Which of the 13 crystals that contain oxygen has a band gap of 3.30 eV, to within 0.20 eV? Calculations with PBE+D3 in CP2K answer this, taking one candidate at a time. Known formation energy of the candidates (earlier calculations):

| candidate | formation energy (eV/atom) |
|---|---|
| Bi4PClO4 (C2/m) | -0.79 |
| La2Si3O9 (P6_3/m) | -3.05 |
| CaMg3O4 (Pm-3m) | -2.66 |
| SiGe2SnO8 (Pmmm) | -1.73 |
| Sb4S3O3 (C2) | -0.62 |
| Sr6GeSnO2 (P4/mmm) | -1.50 |
| AsHO3 (R-3) | -0.69 |
| SiCO4 (P2_1) | -1.73 |
| SrCO3 (Pnma) | -2.31 |
| CdSnO3 (C2/m) | -1.30 |
| BaSrAu4O8 (I-4) | -1.16 |
| LuGa3O6 (Cm) | -2.27 |
| ZnCd2SnO4 (P4mm) | -0.97 |

Earlier results for crystals that contain oxygen show that those with a higher formation energy mostly have a smaller band gap. This guides the choice of the next candidate.

1. Run 1: BaSrAu4O8, 1.45 eV.
2. The result falls short of the target. The next candidate has a lower formation energy: SiGe2SnO8 (-1.73 eV/atom), giving 0.99 eV.
3. The result for SiGe2SnO8 runs counter to the expected trend and moves away from the target, which shows that more than the formation energy is involved. Further candidates are calculated. Since the value lies below the target, CaMg3O4 is chosen for its lower formation energy of -2.66 eV/atom. It yields 3.24 eV.

With this result the crystal matches the target of 3.30 eV within the tolerance, and the search stops.